# Search among crystals of space group P3m1 for a given volume per atom

Target: a volume per atom of 25.515 Å³ ± 0.600 Å³. Candidates: 12 crystals of space group P3m1. Method: PBE, the unnamed code, one candidate per run.

The candidates with their known mean atomic mass are as follows.

\begin{tabular}{lr}
\hline
candidate & mean atomic mass (u) \\
\hline
TaSiC2 & 58.26 \\
Ge2SnPb3C2 & 113.70 \\
CaTiTeO2 & 49.51 \\
In3AsN2 & 74.57 \\
MgHg2SeS2 & 94.76 \\
CaTiSeO2 & 39.78 \\
ZrTi2Mo3N6 & 46.57 \\
Ca3SiSe & 45.46 \\
Be3Cd3Se5S & 65.93 \\
CaTiSO2 & 30.40 \\
GaBSbAs & 69.30 \\
TiSiC2 & 24.99 \\
\hline
\end{tabular}

Within crystals of space group P3m1, the mean atomic mass and the volume per atom have so far tended to rise together, those with a higher mean atomic mass mostly having a larger volume per atom. This informs the selection.

First to be calculated is TaSiC2, with 12.410 Å³. Below target. Next: Ge2SnPb3C2, higher mean atomic mass (113.70 u). Result: 25.229 Å³. This is the crystal that was sought, and the search ends.